A series of PBEsol calculations in VASP 6.6.1 was undertaken to establish the strain along [0001] under uniaxial stress at which the volume per atom of AlGaO3 (R3c) lies within 0.01 Å³ of 9.14 Å³. The available settings are limited to -0.5, 0, +0.5 and +1 %, and calculations at intermediate values are not possible.

The initial run was made at 0 % and produced 9.11 Å³.

It is established that stretching a crystal usually gives it more volume. Given that the value so far is too low, the next setting to examine is +0.5 %, and its result is 9.14 Å³.

This lies within the tolerance of the target, and the search is concluded after two runs.